### Li2TaPO6 (P4/m): finding the pressure that gives a chosen band gap

For Li2TaPO6 (P4/m), the band gap depends on the pressure. Runs with GLLB-SC in GPAW are used to find where it equals 4.109 eV, within 0.009 eV. The structures used here come from an earlier relaxation with PBE. Only the settings 0, 2, 4 and 8 GPa can be computed.

Starting at 8 GPa, we obtain 4.238 eV.

With the first run at the edge of the range and its value too high, one side of the range is closed. The next run is at 4 GPa. Its value is 4.151 eV.

By a linear estimate, the target lies at about 2.1 GPa. The closest setting we can use is 2 GPa, which gives 4.107 eV.

This value is close enough to the target of 4.109 eV. No further run is needed.